Goal: the biaxial strain in the (001) plane where NbAs (I4_1md)'s strain normal to the plane comes to -2.158 %, within 0.200 %. Calculations are done with PET-OMAD-S in UPET 0.3.1. We can run the calculation at -2, -1, +1 and +2 % only.

First run: -1 %. Result: 1.161 %. So far the value is too high. Since a crystal that is stretched in a plane usually gets thinner across it, we move to +1 %. The result is -1.083 %. A straight line through the last two runs reaches the target at about +2.0 %. The nearest available setting is +2 %. It gives -2.050 %. The value lies within the tolerance, so we stop.